## On the share of In replaced by Al required for a chosen volume per atom in In3Ni2 (P-3m1)

This study identifies, by calculation, the share of In replaced by Al required for the volume per atom of In3Ni2 (P-3m1) to equal 15.8 Å³ within 0.2 Å³. All runs use PET-OMat-S as implemented in UPET 0.3.1. Runs are available exclusively at 0, 22.2, 55.6, 77.8 and 100 %, and no intermediate settings were examined.

At 0 %, the first run returns 18.2 Å³.

The starting setting lay at the end of the available range and produced a value that was too high. Only settings on one side are thus admissible, and 55.6 %, tested next, gives 15.7 Å³. As this matches 15.8 Å³ within the tolerance, the procedure is complete after two runs.